The question is which of 8 crystals that contain gold has a mean nearest-neighbour distance of 2.681 Å, within 0.020 Å. I calculated the mean nearest-neighbour distance for one candidate at a time, with PBE in the unnamed code.

This table lists the known mean atomic mass of every candidate.

```json
[
  {"candidate": "In2Au", "structure": "antifluorite", "mean atomic mass (u)": 142.2},
  {"candidate": "Au3W5", "structure": "Im-3m", "mean atomic mass (u)": 188.8},
  {"candidate": "NiAuSn2", "structure": "P-3m1", "mean atomic mass (u)": 123.3},
  {"candidate": "In2AgAu5O4", "structure": "Pm", "mean atomic mass (u)": 115.5},
  {"candidate": "HfAu2", "structure": "I4/mmm", "mean atomic mass (u)": 190.8},
  {"candidate": "CoNiAuSn", "structure": "Pmmm", "mean atomic mass (u)": 108.3},
  {"candidate": "GdAl7Au3", "structure": "R-3c", "mean atomic mass (u)": 85.2},
  {"candidate": "NbAu3Se3S", "structure": "R3m", "mean atomic mass (u)": 119.1}
]
```

Earlier results for crystals that contain gold show that those with a higher mean atomic mass mostly have a larger mean nearest-neighbour distance. I used that to choose among the candidates. I started with Au3W5, which gives 2.787 Å. That is too high. So the next candidate has a lower mean atomic mass: NiAuSn2, at 123.3 u. It gives 2.667 Å. This is the one. The search among the crystals stops here.